To find which of 14 crystals that contain arsenic reaches an elastic constant C11 of 111.82 GPa within 1.00 GPa, candidates are calculated in turn with GFN1-xTB in tblite.

Earlier calculations provide the volume per atom for every candidate. These values are collected in the following table.

```
candidate   structure  volume per atom (Å³)
Al8AsP7            R3                19.785
Ga5InAs6           R3                24.154
Al4Ga3As7         R3m                22.639
AlGa2As3         P3m1                23.209
Al4As3P         I-42m                21.549
Al3BAs2P2        P3m1                19.240
In4As2PN          I-4                24.193
AlGa4InAs6       P3m1                23.708
AlGaInAs3        P3m1                23.908
Ga3In3AsP5       P3m1                24.379
In3AsP2         I-4m2                27.044
Ga2AsP           P3m1                23.172
In3As2P          P3m1                27.513
Ga3AlAs4         P3m1                23.414
```

In earlier results for crystals that contain arsenic, candidates with a larger volume per atom have mostly had a lower elastic constant C11. This is used here to narrow the choice. The first candidate is Al3BAs2P2, and its elastic constant C11 comes out as 134.16 GPa. As the result exceeds the target, we turn to a crystal with a larger volume per atom, namely Ga2AsP (23.172 Å³), which yields 111.53 GPa. That value is close enough to the target of 111.82 GPa, so this crystal is the one sought.